The task is to set the share of S replaced by Se so that the lattice parameter a of HfS2 (single layer) is 3.5654 Å, give or take 0.0200 Å. We use PBEsol calculations in Quantum ESPRESSO. The runs are limited to 0, 16.7, 83.3 and 100 %.

We start at 0 %. The result is 3.5009 Å. The search started at one end of the range, and the result was too low. That leaves only the settings on one side. I chose 83.3 % for the next run. The result was 3.6054 Å.

One of the runs at 0 % and 83.3 % is too high and one is too low. So we choose 16.7 %, between them. The result is 3.5206 Å. The settings 16.7 % and 83.3 % are neighbours. The target of 3.5654 Å lies between their results. Neither result is within the tolerance. The closest one is 83.3 %, with 3.6054 Å. A straight line between the two results reaches the target at about 52 %.